**Search over biaxial strain in the (0001) plane for the target volume per atom of Al2AsP (R-3m)**

The question is which biaxial strain in the (0001) plane gives Al2AsP (R-3m) a volume per atom of 17.630 Å³, within 0.030 Å³. It was answered by calculations with PBE in VASP. Calculations are available only at the following settings: -1, 0, +1 and +2 %.

At 0 %, the starting point, the result is 17.452 Å³. The value so far is too low. Since stretching a crystal usually gives it more volume, the next setting to try is +2 %, which gives 17.805 Å³.

A straight-line estimate through the last two runs lands at about +1.0 %. Since +1 % is the nearest available setting, that was run next, giving 17.633 Å³. That is close enough to the target of 17.630 Å³, and the search ends.